Using the unnamed code and PBEsol, a series of runs was performed on Li6BrClO2 (P4/mmm) to locate the biaxial strain in the (001) plane at which its minimum optical phonon frequency equals 109.76 cm⁻¹ within 0.70 cm⁻¹. The setting may take the values -2, -1, 0, +1 and +2 % and no others.

Starting at −1 %, the calculation returns 115.08 cm⁻¹. The result lies too high, and one run alone does not indicate the direction of change. A second calculation at 0 % yields 111.98 cm⁻¹.

The last two runs, joined by a straight line, point to approximately +0.7 %. At +1 %, the closest available setting, the value is 108.50 cm⁻¹. Between the adjacent settings 0 % and +1 %, the results bracket the target of 109.76 cm⁻¹, yet both lie outside the tolerance. The best available choice is therefore +1 %, which gives 108.50 cm⁻¹. By linear interpolation, the target corresponds to about +0.6 %.